At what pressure does the volume per atom of MnPt3 (Cu3Au type) come to 14.835 Å³, within 0.020 Å³? To answer this, we carried out SevenNet-l3i5 calculations with SevenNet. The setting can take only the values 0, 1.5, 3 and 6 GPa, and no other values were available for the calculations.

At 0 GPa, the first calculation yields 15.222 Å³. Our value is too high. We know that pressure lowers the volume per atom, so the next setting to try is 3 GPa, and it yields 15.022 Å³. Fitting a straight line to the last two points gives an estimate of about 5.8 GPa. The next run is at the nearest available setting, 6 GPa, and gives 14.840 Å³. With this, the target of 14.835 Å³ is met within the tolerance, and the search is finished after three runs.